We look among 8 films that contain oxygen for one whose ionisation energy equals 6.60 eV to within 0.10 eV. Each candidate in turn receives an r2SCAN+D3(BJ)-ATM calculation in the unnamed plane-wave code. A relaxation with r2SCAN precedes these calculations and fixes the crystal structures.

Previous calculations provide the band gap of all candidates, and the following table summarizes them.

```
candidate         crystal structure   film  band gap (eV)
ZrHf3O8(100)                   Cmmm  6.8 Å          4.561
TiO2(11-20)                  P6_222  9.5 Å          3.398
LiNbO3(001)                    C2/c  4.9 Å          3.430
AlInCu2O4(10-10)              P-3m1  8.0 Å          0.653
LaYO3(10-10)                    R32  6.9 Å          3.235
MgZn4O5(110)                 I4/mmm  8.5 Å          1.700
LiNbO2(11-20)              P6_3/mmc  4.3 Å          0.217
KNa2AsO4(100)                 I-42m  8.6 Å          3.872
```

Within films that contain oxygen, a crystal with a larger band gap mostly also has a higher ionisation energy, according to earlier results. The choice of the next candidate rests on this. We take LaYO3(10-10) first and obtain an ionisation energy of 4.58 eV. We are below the target and move to ZrHf3O8(100), whose band gap of 4.561 eV is larger. This gives 7.74 eV. The last two results, joined by a straight line, point to a band gap of about 4.083 eV. Of the candidates left, KNa2AsO4(100) (3.872 eV) comes closest, and its calculation returns 6.55 eV. With this crystal the search reaches its goal. It takes three runs in all.